Here is our question. Which of 10 crystals that contain tin has a formation energy of -2.98 eV/atom, within 0.08 eV/atom? We calculate the formation energy for one candidate at a time, using MACE-MPA-0 in MACE 0.3.16. Here is a table of the volume per atom for all candidates. The values come from earlier calculations.

```
candidate	structure	volume per atom (Å³)
Ge5Sn2Pb	P3m1	28.24
Hg2Sn2Te3Se	P4/mmm	29.82
Sn3PbO8	Cmmm	13.10
ZnSnO2	I4mm	16.41
Sn2Bi2O7	Fd-3m	13.96
PtSn4	P4/nbm	24.65
MgAu2Sn2Pb	R3m	25.57
BaCaSn2O6	Amm2	14.16
Cu4Hg2GeSnS8	Amm2	21.23
Sr3Ti2SnO9	P-3m1	12.74
```

We can use earlier results for crystals that contain tin. In these, a larger volume per atom usually comes with a higher formation energy. So the volume per atom helps us choose. Let us begin with Cu4Hg2GeSnS8. Its formation energy is -0.29 eV/atom. The result is above what we want. We turn to Sr3Ti2SnO9, which has a smaller volume per atom of 12.74 Å³. Its calculation gives -2.98 eV/atom. That is a match. The crystal meets the target of -2.98 eV/atom, and the search ends after two runs.